Finding the right biaxial strain in the (0001) plane for a chosen mean nearest-neighbour distance in MgZn3O4 (P3m1)

The goal is a mean nearest-neighbour distance of 1.994 Å for MgZn3O4 (P3m1), give or take 0.001 Å. The question is what biaxial strain in the (0001) plane gets there. We use PBE calculations in VASP 6.6.1 to find out. Runs were possible at a fixed set of settings only. These were -1, -0.5, 0, +0.5 and +1 %.

The first run is at 0 %. It gives 1.999 Å. The search tries -1 % next and gets 1.991 Å. The reason for this choice is simple. The value was too high, and stretching a crystal usually moves its atoms apart. A linear estimate from the last two results points to about -0.63 %. We run the closest setting, -0.5 %, and get 1.995 Å. The target is reached, and the search ends after three runs.